This work finds, by HSE06 calculations with VASP, the strain along [010] under uniaxial stress for which the band gap of MgZnSi2N4 (Pc) equals 4.94 eV to within 0.01 eV. Crystal structures were relaxed beforehand with PBEsol. Runs are available at -1.2, 0, +1.2 and +2.4 % and at no intermediate values.

Starting from 0 %, the result is 5.00 eV. Above target after one run, the search continues at +1.2 %, with a result of 4.94 eV. This lies within the tolerance of the target, so the search ends after two runs.